We search for the biaxial strain in the (001) plane at which the band gap of SiGeSn2O8 (P2/m) reaches 2.62 eV within 0.02 eV, computing each run with HSE06@PBE in GPAW. We first relax all structures with PBE and then run the calculations on them. The setup permits runs at 0, +0.75, +1.5 and +2.25 %. No intermediate or further settings enter the calculation.

The first run, at +1.5 %, gives 2.73 eV.
We are above the target and do not yet know the direction, so we probe +0.75 %. The result is 2.84 eV.
The last two runs define a line that meets the target at roughly +2.25 %. We take the nearest setting, +2.25 %, and get 2.62 eV.
The result meets the target of 2.62 eV within the tolerance, so the search stops here.